For Hf2Ta3C5 (R-3m), the strain along [1-100] under uniaxial stress is sought at which the volume per atom comes to 11.68 Å³ (within 0.01 Å³). Calculations with PET-OMat-S in UPET were used for this. The available settings are limited to -1, -0.5, 0, +0.5 and +1 %.

The first run, at 0 %, gives 11.70 Å³. The value so far is too high. Since stretching a crystal usually gives it more volume, the next run uses -0.5 %, which gives 11.67 Å³. That lies within the tolerance, and no further runs were needed. An interpolation between the calculated points places exactly 11.68 Å³ at roughly -0.333 %.